This search examines 12 crystals of space group R-3 for a Debye temperature of 428.24 K, with a tolerance of 20.00 K. Each candidate is calculated individually with PBEsol, using Quantum ESPRESSO 7.5. For each candidate, the volume per atom is available from earlier calculations. The values are as follows.

| candidate | volume per atom (Å³) |
|---|---|
| CdPdF6 | 13.6 |
| CdSnF6 | 15.4 |
| CaCdC2O6 | 11.8 |
| NaSbO3 | 13.3 |
| NaLiN2O6 | 10.9 |
| AlInF6 | 12.9 |
| Li2SbPO6 | 8.8 |
| Li2NbBiO6 | 11.2 |
| MgHfB2O6 | 9.8 |
| ScAlGa2O6 | 10.3 |
| GaInO3 | 11.1 |
| Li2TaNbO6 | 10.6 |

Among crystals of space group R-3, a larger volume per atom has in earlier results mostly gone with a lower Debye temperature, and the selection is guided accordingly. The search begins with NaSbO3, which gives 388.95 K. The value is below the target. A smaller volume per atom is therefore sought, and AlInF6 (12.9 Å³) is calculated next, giving 397.49 K. This is too low, so a crystal with a smaller volume per atom is taken next. The choice is CaCdC2O6, with a volume per atom of 11.8 Å³, and it gives 430.10 K. This result matches the target within the tolerance, so the crystal is the one being looked for. The search required three runs.